The question for BaTiO3 (cubic perovskite) is at which biaxial strain in the plane normal to [001] its energy above the undeformed crystal reaches 27 meV/atom, within 1 meV/atom. We answer it with PBEsol calculations in the unnamed plane-wave code. The calculations can only be run at the following settings: -3, -2.4, -1.8, -1.2 and −0.6 %.

Our first run is at −1.8 %. It gives 9 meV/atom. Our current result is too low. We know from physics that the energy rises as the crystal is deformed further. This points to −3 % as the next setting, and the calculation gives 28 meV/atom. This meets the target. The setting sought is −3 %, with 28 meV/atom, found after two runs.